Which of 12 point defects in crystals that contain yttrium has a defect formation energy of 1.2 eV, within 0.3 eV? To find out, the defect formation energy was calculated for one candidate after another with MACE-MPA-0 in MACE.

The following table shows the outward shift of the neighbours of each candidate, which was obtained in earlier calculations.

```
candidate,crystal structure,defect,mean outward shift of neighbours (Å)
LuYCo4,F-43m,"Y vacancy, cell of 23 atoms",-0.07
Y2Sc4O9,R3,"Y vacancy (7-fold site), cell of 59 atoms",0.30
LiYO2,P2_1/c,"Li-on-Y antisite, cell of 32 atoms",0.13
YNi2Si2,I4/mmm,"Si vacancy, cell of 24 atoms",0.03
YSc2N3,P2/m,"N vacancy (site 3 of 4), cell of 23 atoms",0.10
Y3Ti3Al2C2,P4mm,"Al vacancy (8-fold site), cell of 29 atoms",-0.03
YSc2InN4,I-4m2,"Y vacancy, cell of 31 atoms",0.07
Y2ZnPt,P4/mmm,"Zn vacancy, cell of 31 atoms",0.00
YSc2GaN4,Pmmm,"Sc vacancy, cell of 31 atoms",0.13
YRu3B2,P6/mmm,"Ru vacancy, cell of 35 atoms",-0.01
Y2AlSi2,Immm,"Y vacancy, +1.5% biaxial strain in the (001) plane, cell of 34 atoms",-0.01
Y2TaNbO8,C2,"Y vacancy (site 2 of 2), cell of 23 atoms",0.24
```

Previous results indicate that, for point defects in crystals that contain yttrium, those with a larger outward shift of the neighbours tend to have a higher defect formation energy as well. I used this to select the candidates.

I began with the Y vacancy in Y2TaNbO8, which gives 12.5 eV.

Since the result is too high, I moved to the Y vacancy in LuYCo4, whose outward shift of the neighbours is smaller at -0.07 Å, and this gives 1.0 eV.

Since this is within the tolerance, the search ended here with the crystal that was being looked for, having needed two runs.